The aim here is to find the share of In replaced by Ga that gives InN (zinc blende) a lattice parameter a of 4.792 Å, within 0.030 Å. All runs use PET-OMat-S, in UPET 0.3.1. Runs are available only at 0, 25, 50, 75 and 100 %.

Starting at 0 %, the value is 5.051 Å. Too high a result at the end of the range leaves only one direction open. The first run gave such a result. The next run therefore uses 50 %. It yields 4.799 Å. That is within the tolerance, so no further run is needed.